Target: a band gap of 0.501 eV, within 0.100 eV. Candidates: 15 crystals that contain gallium. Method: PBE in VASP, one candidate per run.

Earlier calculations give the volume per atom of each candidate:

| candidate | structure | volume per atom (Å³) |
|---|---|---|
| Ga2Hg3Pt3 | Pm | 20.957 |
| AlGaAg2O4 | P-6m2 | 11.933 |
| AlGaIn2N4 | P222_1 | 13.402 |
| Ga4SbAs2N | Pm | 21.625 |
| GaIn3S6 | R3 | 21.821 |
| Al5Ga3N8 | Cm | 11.051 |
| GaIn2P3 | Cmc2_1 | 24.410 |
| Ga7Sb3AsP3 | R3 | 24.782 |
| Al3Ga5O12 | P1 | 9.327 |
| GaSn3 | Fm-3m | 25.913 |
| Ga2BiN3 | P3m1 | 14.395 |
| Ga3InSb2P2 | R3m | 26.789 |
| Y2GaInN4 | P-42m | 16.043 |
| LiTi2GaO6 | P4/mmm | 11.379 |
| GaInAg2Te4 | I-42m | 33.298 |

This trend holds for crystals that contain gallium in earlier results: a larger volume per atom mostly means a smaller band gap. It guides the next choice. The first candidate is GaInAg2Te4. Its band gap comes out at 0.000 eV. Below the target, the search moves to a smaller volume per atom and takes Ga3InSb2P2 (26.789 Å³). This gives 0.000 eV. Since this is too low, a crystal with a smaller volume per atom is taken next: GaIn2P3, with a volume per atom of 24.410 Å³, which gives 0.807 eV. A straight line through the last two results puts the target at a volume per atom of about 25.312 Å³. Of the remaining candidates, Ga7Sb3AsP3 comes nearest, at 24.782 Å³. It gives 0.418 eV. The result is close enough to 0.501 eV, so this is the crystal looked for.